### Screening crystals that contain yttrium for a chosen electronic permittivity

Goal: find, among 8 crystals that contain yttrium, one with an electronic permittivity of 6.32 (±0.09). Each candidate is calculated in turn with PBEsol in the unnamed plane-wave code. Earlier calculations give the band gap of each candidate:

```
candidate  structure  band gap (eV)
Y2CN2O2        P-3m1           3.91
Y3InO6            Pc           3.61
Y2CdSiO6         R-3           3.54
Y2ScAu3O6       C2/m           2.28
LuYO3             Cm           3.80
Li2YSbSe4       P2/m           1.03
LiYO2       P6_3/mmc           3.36
YV2InO8          I-4           2.03
```

For crystals that contain yttrium, previous calculations show band gap and electronic permittivity mostly moving in opposite directions: a larger band gap, a lower electronic permittivity. The choice follows from that.

Y2CdSiO6 goes first and gives an electronic permittivity of 4.46. Fell short. Next, Y2ScAu3O6, whose band gap is smaller at 2.28 eV, gives 6.31. That is the one, so no further candidates need to be checked.